### Crystals of three elements: looking for a given formation energy

Out of 13 crystals of three elements, we want one whose formation energy comes to −1.311 eV/atom, with a tolerance of 0.100 eV/atom. The formation energy is computed with SevenNet-l3i5 in SevenNet, one candidate after another.

From earlier calculations we already know the mean nearest-neighbour distance of every candidate. The values are collected here:

| candidate | mean nearest-neighbour distance (Å) |
|---|---|
| Al5Ga7C3 (P1) | 2.08 |
| RbAgI2 (P-3m1) | 3.31 |
| Zr2HfN3 (P-3m1) | 2.26 |
| HfTi4N5 (C2/m) | 2.11 |
| AuPd2Sn (Ama2) | 2.81 |
| Ta2RuRe (Heusler) | 2.77 |
| AgGaS2 (I-42d) | 2.38 |
| YTaS4 (C2/c) | 2.44 |
| ZrSi3O8 (Fmm2) | 1.65 |
| MnCu7As4 (Amm2) | 2.50 |
| Sc3ZnO (Pm-3m) | 2.37 |
| LuGaO3 (P6_3/mmc) | 2.00 |
| In2TeO2 (I4/mmm) | 2.43 |

Among crystals of three elements, a larger mean nearest-neighbour distance mostly goes with a higher formation energy, according to earlier results. That helps us decide which candidate to try. We start with Sc3ZnO, which gives −1.482 eV/atom. The value is below the target, so we go to a larger mean nearest-neighbour distance. YTaS4, with 2.44 Å, gives −1.339 eV/atom. This crystal meets the target of −1.311 eV/atom within the tolerance, so we stop after two runs.